This part of the data set records a search for the biaxial strain in the (0001) plane that brings the mean nearest-neighbour distance of Mg2HgTe2Se (P3m1) to 2.7095 Å, to within 0.0010 Å, using calculations with PBE+D3(BJ) in SIESTA 5.4.2. Runs can be carried out at -1.2, 0, +1.2 and +2.4 % and at no other settings.

The initial run is made at 0 % and gives 2.7010 Å. The value so far was too low, and since stretching a crystal usually moves its atoms apart, the search moved to +2.4 %, which gave 2.7171 Å. From a straight line through the previous two points, the target should lie at about +1.3 %. The run at +1.2 %, the closest setting available, returns 2.7088 Å. That result lies close enough to the target of 2.7095 Å, and no further runs were needed.

All of the runs discussed so far are collected in the following table, in the order in which they were made.

| strain (%) | mean nearest-neighbour distance (Å) |
|---|---|
| 0 | 2.7010 |
| 2.4 | 2.7171 |
| 1.2 | 2.7088 |